### Tuning the minimum direct gap of AlN (wurtzite) by biaxial strain in the (10-10) plane

The question is which biaxial strain in the (10-10) plane brings the minimum direct gap of AlN (wurtzite) to 4.110 eV, with a tolerance of 0.006 eV. It is answered with PBEsol calculations in Quantum ESPRESSO. The available settings are limited to -0.5, 0, +0.5 and +1 %.

The search begins at 0 %, which gives 4.076 eV. Too low so far. To find out which way to go, a second run is made at +1 %, with the result 3.998 eV. From a straight line through the two latest points, the target lies at about −0.44 %. At −0.5 %, the nearest setting, the result is 4.111 eV. The value falls inside the tolerance, which ends the search.

For reference, all runs are tabulated below in the order of execution.

```
strain (%)  minimum direct gap (eV)
0                             4.076
1                             3.998
−0.5                          4.111
```